The aim here is a minimum direct gap of 1.94 eV for BaCaTi2O6 (P4/mmm), accurate to 0.01 eV, and the setting to vary is the strain along [001] under uniaxial stress. All runs use PW91 in SIESTA. The crystal structures were relaxed beforehand with PBEsol. We should keep in mind that runs can only be made at the following settings: -2, -1, 0, +1 and +2 %.

The first calculation is done at −2 %. It gives 1.96 eV.
With the first run at one end of the range and its value too high, there is only one direction left to search. −1 % comes next and yields 1.94 eV.
The result is close enough to the target of 1.94 eV, and no further runs are needed.